Among 11 crystals of space group P-3m1, which one has a Young's modulus of 102.38 GPa, within 20.00 GPa? To answer this, we calculate the Young's modulus with PBEsol in Quantum ESPRESSO 7.5, one candidate after another. We begin with known results. Earlier calculations provide the mean nearest-neighbour distance of each candidate, as listed below.

| candidate | mean nearest-neighbour distance (Å) |
|---|---|
| CsAu3Se2 | 2.66 |
| Ga3NiRu2 | 2.53 |
| RhRu | 2.61 |
| BaSr2O3 | 2.61 |
| AlGa2InO6 | 1.96 |
| YAl2InO6 | 1.93 |
| Zn2Cu3Pd | 2.47 |
| Zr2HfCN2 | 2.26 |
| KTlBr2 | 3.27 |
| Sc3AuRh2 | 2.76 |
| HfTi2N3 | 2.14 |

We draw on earlier results for crystals of space group P-3m1. In these, a larger mean nearest-neighbour distance usually comes with a lower Young's modulus. The search is guided accordingly.

1. The search starts with Zr2HfCN2, which gives 428.86 GPa.
2. The value is too high. A larger mean nearest-neighbour distance is called for, so KTlBr2 comes next (3.27 Å). The result is 18.65 GPa.
3. This is too low. The next candidate should have a smaller mean nearest-neighbour distance. We take CsAu3Se2, with a mean nearest-neighbour distance of 2.66 Å. It gives 16.79 GPa.
4. The result for CsAu3Se2 moved away from the target, against the rule of thumb. The mean nearest-neighbour distance is not all that counts. The search continues. Since we are below the target, the next candidate should have a smaller mean nearest-neighbour distance. We choose Zn2Cu3Pd, whose mean nearest-neighbour distance is 2.47 Å, and get 96.28 GPa.

With this result the target is met. The search ends here.